### Screening crystals that contain silicon for a given minimum direct gap

Among 13 crystals that contain silicon, which one has a minimum direct gap of 6.4 eV, within 0.2 eV? optB88-vdW calculations in CP2K are run for one candidate at a time.

Earlier calculations give the mean nearest-neighbour distance of each candidate:

\begin{tabular}{lrr}
\hline
candidate & structure & mean nearest-neighbour distance (Å) \\
\hline
SiSeS & P3m1 & 2.405 \\
CrSi2 & P6\_222 & 2.477 \\
SiC & R-3m & 1.773 \\
Si5Ge & P3m1 & 2.373 \\
SiC3 & R3m & 1.657 \\
Hf3SiO8 & Immm & 1.919 \\
Si4Ge & R-3m & 2.372 \\
Si3GeO8 & P2/m & 1.803 \\
Si3Ge3N8 & P-6 & 1.775 \\
Zn2SiGeP4 & I-4 & 2.316 \\
Lu2Si2O7 & C2/m & 1.742 \\
SiO2 & P6\_222 & 1.619 \\
Si3Ge5 & Cm & 2.420 \\
\hline
\end{tabular}

For crystals that contain silicon, earlier results indicate that the minimum direct gap is mostly smaller where the mean nearest-neighbour distance is larger. The search uses this to decide which candidate to try. Run 1 is SiSeS. Its minimum direct gap comes out as 1.5 eV. Too low. Next is a crystal with a smaller mean nearest-neighbour distance, SiO2 at 1.619 Å. Result: 6.5 eV. This is the one that was looked for, with the target of 6.4 eV met.